Calculations with PBEsol in VASP are made for one candidate at a time, to find which of 16 crystals of three elements has a density of 3.896 g/cm³ within 0.200 g/cm³.

The mean atomic mass of each candidate is already known and is listed below.

```
candidate         mean atomic mass (u)
TaV7N8 (Fmm2)                    40.60
Ag4I2O (I4/mmm)                 100.18
ScAlO3 (R32)                     23.99
Ti2FeS4 (spinel)                 39.97
AlMo2B2 (Cmmm)                   48.10
ErCo3B2 (P6/mmm)                 60.95
Fe5SiB2 (I4/mcm)                 41.12
Cs2IrCl6 (Fm-3m)                 74.53
PdPtS2 (P-3m1)                   91.41
MgCu2S2 (I4/mmm)                 43.10
BiSbS3 (C2/m)                    85.38
Nb3VO8 (C2/m)                    38.14
KClO3 (R3m)                      24.51
Cu2AgRh (Pmm2)                   84.47
In2PN (R-3m)                     68.66
BaPd2As2 (Fmmm)                 100.00
```

For crystals of three elements, a higher mean atomic mass has mostly been found together with a higher density. The next candidate is chosen on this basis.

The first candidate is Ag4I2O, for which a density of 7.809 g/cm³ is obtained.

This is too high, so a crystal with a lower mean atomic mass is taken next: ErCo3B2, with 60.95 u. It gives 9.730 g/cm³.

Contrary to the rule of thumb, ErCo3B2 gives a value further from the target, which shows that the mean atomic mass is not the only factor. The search goes on. As the value is too high, ScAlO3 is calculated next, its mean atomic mass being lower at 23.99 u. The result is 3.959 g/cm³.

The target is met by this crystal, so no further candidates are examined.